So here's the problem: for Cd3Se2S (Cm), what strain along [001] under uniaxial stress gives a volume per atom of 26.713 Å³, to within 0.010 Å³? We'll work it out with Stillinger-Weber calculations in LAMMPS. We can only run the calculation at a fixed set of settings, namely -1.5, -1, -0.5 and 0 %.

Our first setting is -0.5 %, and it gives 26.626 Å³. The value so far is too low. We know that stretching a crystal usually gives it more volume, so the next setting should lie on the side that corrects this. That points to 0 %, which gives 26.706 Å³. This is close enough to the target of 26.713 Å³, and we can stop.